**Control of lattice parameter a in MoSi2 (P6_222) by share of Si replaced by Ge**

For MoSi2 (P6_222), the share of Si replaced by Ge is sought at which the lattice parameter a equals 4.6137 Å to within 0.0100 Å. Each run uses vdW-DF3-opt1 in Quantum ESPRESSO. The available settings are limited to 0, 33.3, 50, 83.3 and 100 %.

The first run, at 83.3 %, gives 4.7746 Å. Being above the target, this result alone does not show which way to move. A run at 33.3 % gives 4.6770 Å. A straight line through the two latest runs meets the target at roughly 1 %. The next run is therefore at 0 %, the nearest available setting, giving 4.6086 Å. This run is within the tolerance, and the search concludes after three runs.